For Mo4Te5Se3 (Pm), the aim was to find the biaxial strain in the (001) plane at which the volume per atom reaches 22.69 Å³, to within 0.03 Å³. The calculations were made with PBE+D3(BJ) in VASP 6.6.1. Only the settings -2, -1, 0, +1 and +2 % can be run, and no values in between.

A first run at 0 % gave a value of 22.84 Å³. With the result too high, I relied on the fact that stretching a crystal usually gives it more volume. That points towards −1 %, which gave 22.67 Å³. As this is within the tolerance, no further runs were needed. The search took two runs in total. Interpolating between the runs, exactly 22.69 Å³ would be reached at about −0.88 %.